At which biaxial strain in the (100) plane does the density of Rb6Br5Cl (C2/m) reach 4.011 g/cm³, within 0.005 g/cm³? Calculations with PBEsol in VASP should answer this. Only a fixed set of settings can be run here: -1, -0.5, 0, +0.5 and +1 %.

Run one is at -0.5 % and yields 3.985 g/cm³. So far the result is too low. We know that stretching a crystal usually lowers its density. That points to -1 %, which gives 4.013 g/cm³. Close enough to the target of 4.011 g/cm³. The search ends after two runs.